Selecting from crystals with the half-Heusler structure by density

Which of 11 crystals with the half-Heusler structure has a density of 5.8 g/cm³, within 0.2 g/cm³? We calculate the density with MACE-MPA-0 in MACE 0.3.16, one candidate at a time.

For every candidate the mean atomic mass is already known. The table gives it.

```
candidate	mean atomic mass (u)
AlCoCu	49.82
TbMgPb	130.15
TiPtSn	120.55
LiZnP	34.43
LiZnAs	49.08
HfCoSi	88.50
NiSnSb	99.72
ScAuSi	90.00
TiVSi	42.30
YAuPb	164.36
PtSiGe	98.60
```

The choice of candidates draws on earlier results for crystals with the half-Heusler structure: within this group, a higher density mostly accompanies a higher mean atomic mass.

1. We begin with TbMgPb, which gives 7.5 g/cm³.
2. Too high a value calls for a lower mean atomic mass. With 99.72 u, NiSnSb fits, and its calculation yields 7.6 g/cm³.
3. The result for NiSnSb moves away from the target, against the rule of thumb, so the mean atomic mass is not all that counts. We continue the search. Since the result exceeds the target, the next candidate has a lower mean atomic mass. We take AlCoCu (49.82 u) and find 5.8 g/cm³.

The result meets the target of 5.8 g/cm³, so this crystal is the one sought.